The aim is to identify which of 12 crystals that contain nitrogen has a mean nearest-neighbour distance of 2.63 Å, to within 0.03 Å. The mean nearest-neighbour distance is calculated with PBEsol in VASP 6.6.1, one candidate at a time. Each candidate is listed below together with its mean atomic mass, which is already known.

```
candidate          mean atomic mass (u)
TiSiN (I4_1md)                     30.0
Al2GaInN4 (P-42m)                  36.8
CaCN2 (I-42d)                      20.0
AlInBN3 (P3m1)                     32.4
B13N2 (R-3m)                       11.2
Al6InAs2N5 (Imm2)                  35.5
TaMo2CN2 (Cm)                      68.8
Pr3InN (Pm-3m)                    110.3
ZrTi2WN4 (P2/m)                    53.4
ScAlGaInN4 (Pm)                    39.1
TaSeN (P4/nmm)                     91.3
Hf2V3N5 (R-3m)                     58.0
```

In selecting candidates, use is made of the observation, based on earlier results for crystals that contain nitrogen, that a higher mean atomic mass is mostly associated with a larger mean nearest-neighbour distance. The first candidate is TaMo2CN2, with a mean nearest-neighbour distance of 2.17 Å. To raise the result, a candidate with a higher mean atomic mass is selected, namely Pr3InN (110.3 u). It yields 2.63 Å. The deviation from the target lies within the tolerance. This crystal is accordingly the one sought, found after two runs.